### Screening crystals that contain tungsten for a target density of states near the Fermi level

I have 8 crystals that contain tungsten to choose from, and I want one with a density of states near the Fermi level of 0.282 states/eV per atom within 0.008 states/eV per atom. I compute the density of states near the Fermi level for one candidate at a time, with AM05 in Elk. I did not relax the structures in this step. They come from an earlier relaxation with r2SCAN.

The mean atomic mass of each candidate is already known and is listed below.

```
candidate  structure  mean atomic mass (u)
TiRu5W4       P4/mmm                 128.9
TaWMo2P4        Amm2                  85.1
WSi2          I4/mmm                  80.0
WP2             C2/m                  81.9
AlW             Cmmm                 105.4
WO2         I4_1/amd                  71.9
TaRe2WP4        Amm2                 107.6
TiCu6W          Pmm2                  76.6
```

I used a trend from earlier results for crystals that contain tungsten. Those with a higher mean atomic mass mostly also have a higher density of states near the Fermi level.

Starting with WSi2, I get 0.084 states/eV per atom for the density of states near the Fermi level.

The value is too low. So the next pick is AlW, whose mean atomic mass is higher, at 105.4 u. It gives 0.456 states/eV per atom.

Above target, so the next candidate is TaWMo2P4, with a lower mean atomic mass of 85.1 u. It gives 0.396 states/eV per atom.

Since the result is too high, I moved to WP2, whose mean atomic mass is lower at 81.9 u. The result is 0.286 states/eV per atom.

With this result, I have found the crystal I was looking for, after four runs.